### Finding the share of Se replaced by S that gives ZnSe (zinc blende) a chosen density

To find the share of Se replaced by S for which the density of ZnSe (zinc blende) is 4.35 g/cm³ (within 0.05 g/cm³), I ran a series of PBE calculations in GPAW 26.7.0. Only 0, 25, 50, 75 and 100 % can be used as settings.

Starting at 0 %, I obtain 5.11 g/cm³. First run: an extreme setting, and the value is too high. There is nothing further out in that direction, so the search moves the other way. 50 % gives 4.61 g/cm³. Drawing a straight line through the two most recent results puts the target at roughly 76 %. The nearest setting I can use is 75 %. It gives 4.33 g/cm³. This falls within the tolerance, which ends the search after three runs.